**The strain normal to the plane of SiC (wurtzite) as a function of biaxial strain in the (0001) plane**

For SiC (wurtzite), the biaxial strain in the (0001) plane is sought at which the strain normal to the plane equals 0.15 % to within 0.04 %. The calculations employ PET-OMAD-S and were run in UPET 0.3.1. The runs are restricted to -2, -1, +1 and +2 %, and no other settings are available.

The initial run was made at +2 % and produced −0.27 %. The value obtained so far is too low. Since a crystal that is stretched in a plane usually gets thinner across it, the next run was made at +1 %, which gives −0.13 %. A straight line through the last two runs reaches the target at about −1.0 %. The nearest available setting is −1 %, which gave 0.18 %. The tolerance is met, and the search is accordingly closed.